We search 11 crystals of space group P6_3/mmc that contain oxygen for one with a volume per atom of 13.561 Å³, within 0.400 Å³, computing candidates one by one with PBE in VASP. The candidates and their known mean atomic masses are as follows.

<table>
<tr><th>candidate</th><th>mean atomic mass (u)</th></tr>
<tr><td>MnAgO2</td><td>48.70</td></tr>
<tr><td>Zn4AlInO7</td><td>39.64</td></tr>
<tr><td>NaBiO2</td><td>65.99</td></tr>
<tr><td>In2Cd2O5</td><td>59.38</td></tr>
<tr><td>KBiO2</td><td>70.02</td></tr>
<tr><td>YTiO3</td><td>36.95</td></tr>
<tr><td>GaInO3</td><td>46.51</td></tr>
<tr><td>LiBiO2</td><td>61.98</td></tr>
<tr><td>AlBiO3</td><td>56.79</td></tr>
<tr><td>GaInO2</td><td>54.14</td></tr>
<tr><td>Cs3ClO</td><td>90.04</td></tr>
</table>

The choice is guided by earlier results for crystals of space group P6_3/mmc that contain oxygen: where the mean atomic mass is higher, the volume per atom is mostly larger as well.

We start with KBiO2, which gives 21.525 Å³. Above target, so we choose a lower mean atomic mass. GaInO2 (54.14 u) gives 13.288 Å³. Here the search ends, since this is the crystal that was looked for.